At what share of W replaced by Nb does the lattice parameter a of WTeS (R3m) come to 3.4534 Å, give or take 0.0060 Å? This search answers the question with PBE+D3(BJ) calculations run in the unnamed code. Runs are available at 0, 25, 50, 75 and 100 % and at no other settings.

We begin at 25 % and obtain 3.3783 Å.

The value lies below the target. One point does not show the direction of change, so we try 75 % next and get 3.4353 Å.

A straight line through the last two runs reaches the target at about 91 %. The nearest available setting is 100 %, which gives 3.4670 Å.

No setting reaches the target of 3.4534 Å. It lies between the results for the neighbouring settings 75 % and 100 %, but neither is within the tolerance. The closest is 100 %, with 3.4670 Å. A straight line between the two results would reach the target at about 89 %.